Which of these 15 films with (110) faces that contain tellurium has an electron affinity of 3.337 eV, within 0.060 eV? We calculate the electron affinity for one candidate at a time, using PBE in GPAW 26.7.0. Before these calculations, the crystal structures had been relaxed with a different method, PBEsol.

The table below lists the band gap for each candidate, taken from earlier calculations.

```
candidate       crystal structure                     film  band gap (eV)
ZnTe(110)             zinc blende                   13.0 Å            1.8
Pb5TeSe4(110)                C2/m                    8.2 Å            1.0
SiTe2(110)                  I-42d                   20.0 Å            0.9
In2TeS(110)                Pmn2_1                    7.8 Å            0.8
InTe(110)                    C2/m                    8.3 Å            0.4
BeTe(110)             zinc blende                   13.9 Å            1.5
Pb3TeSe2(110)              I4/mmm                    9.3 Å            0.5
HgTe(110)             zinc blende                    9.2 Å            0.7
Hg2TeSe(110)               Pmc2_1                    7.7 Å            0.7
PbTe(110)               rock salt                    4.6 Å            1.2
ZnCdTe2(110)                I-42d                    8.9 Å            1.7
CdTe(110)             zinc blende                    9.2 Å            1.5
AlCuTe2(110)                I-42d                    6.4 Å            0.2
LiAgTe(110)          half-Heusler                    4.6 Å            1.4
Hg5Te3Se2(110)                  –  12 Å, Se at the surface            0.3
```

Earlier results for films with (110) faces that contain tellurium show that those with a larger band gap mostly have a smaller electron affinity. We use this to guide our choice. We begin with Hg5Te3Se2(110), and the result is 4.734 eV. The value is above the target. We move to a larger band gap and pick CdTe(110), with 1.5 eV, which gives 3.699 eV. We are above the target, which points to a larger band gap. The next candidate is ZnTe(110), with a band gap of 1.8 eV, and it gives 3.321 eV. This is the one we were after, with the target of 3.337 eV met, and the search ends after three runs.